### Lattice parameter c of Al2O3 (R-3c) and the pressure required for a given value

At what pressure does the lattice parameter c of Al2O3 (R-3c) reach 13.1311 Å, within 0.0060 Å? Calculations with PBE in GPAW 26.7.0 are used to answer this. Results can be obtained at 0, 1.5, 3, 4.5 and 6 GPa and at no other setting.

A first run at 0 GPa gives 13.1579 Å. The last value was too high, and pressure usually shortens the lattice parameters. Accordingly, 1.5 GPa is tried next and yields 13.1279 Å. The result meets the target within the tolerance, and the search stops here, after two runs. Interpolated between the calculated points, a value of exactly 13.1311 Å lies at about 1.34 GPa.